This search covers 14 films that contain oxygen. The goal is an ionisation energy of 4.946 eV, within 0.100 eV. Candidates are calculated one at a time with PBEsol in the unnamed plane-wave code. Previous calculations provide the mean nearest-neighbour distance for all candidates. They are listed in the following table.

```json
[
  {"candidate": "Zn2GaNO2(100)", "crystal structure": "Cmc2_1", "film": "4.8 Å", "mean nearest-neighbour distance (Å)": 1.8965},
  {"candidate": "La2MgHfSO5(11-20)", "crystal structure": "–", "film": "11 Å, S at the surface", "mean nearest-neighbour distance (Å)": 2.1336},
  {"candidate": "ZnGeO3(10-11)", "crystal structure": "R-3", "film": "16.5 Å", "mean nearest-neighbour distance (Å)": 1.8640},
  {"candidate": "MgZnO2(010)", "crystal structure": "C2/m", "film": "4.5 Å", "mean nearest-neighbour distance (Å)": 2.0225},
  {"candidate": "LaYO3(10-10)", "crystal structure": "R32", "film": "5.2 Å", "mean nearest-neighbour distance (Å)": 2.1860},
  {"candidate": "Bi2SO2(100)", "crystal structure": "Pnnm", "film": "7.6 Å", "mean nearest-neighbour distance (Å)": 2.2810},
  {"candidate": "SrCa4O5(010)", "crystal structure": "C2/m", "film": "6.8 Å", "mean nearest-neighbour distance (Å)": 2.2292},
  {"candidate": "TaAlO4(001)", "crystal structure": "C2/m", "film": "18.4 Å", "mean nearest-neighbour distance (Å)": 1.8651},
  {"candidate": "BeO(101)", "crystal structure": "P4_2/mnm", "film": "7.0 Å", "mean nearest-neighbour distance (Å)": 1.5478},
  {"candidate": "Sr3SiO(100)", "crystal structure": "Pnma", "film": "14.1 Å", "mean nearest-neighbour distance (Å)": 2.6162},
  {"candidate": "LuGaO3(001)", "crystal structure": "C2/m", "film": "17.9 Å", "mean nearest-neighbour distance (Å)": 1.9019},
  {"candidate": "RbSrCO3F(11-20)", "crystal structure": "P-6m2", "film": "5.3 Å", "mean nearest-neighbour distance (Å)": 1.8400},
  {"candidate": "ThGeO4(001)", "crystal structure": "I4_1/a", "film": "5.7 Å", "mean nearest-neighbour distance (Å)": 1.8634},
  {"candidate": "ThSeO(100)", "crystal structure": "P4/nmm", "film": "6.0 Å", "mean nearest-neighbour distance (Å)": 2.5000}
]
```

Among films that contain oxygen, a larger mean nearest-neighbour distance mostly goes with a lower ionisation energy. This is known from earlier results. It guides the choice of candidates.

1. First comes Sr3SiO(100). The calculated ionisation energy is 1.837 eV.
2. This is too low. So we pick a crystal with a smaller mean nearest-neighbour distance: La2MgHfSO5(11-20), with 2.1336 Å. It gives 6.981 eV.
3. A straight line through the last two results puts the target at a mean nearest-neighbour distance of about 2.3245 Å. Of the remaining candidates, Bi2SO2(100) comes nearest, with 2.2810 Å. It gives 4.973 eV.

This is the crystal we were looking for. The search stops here.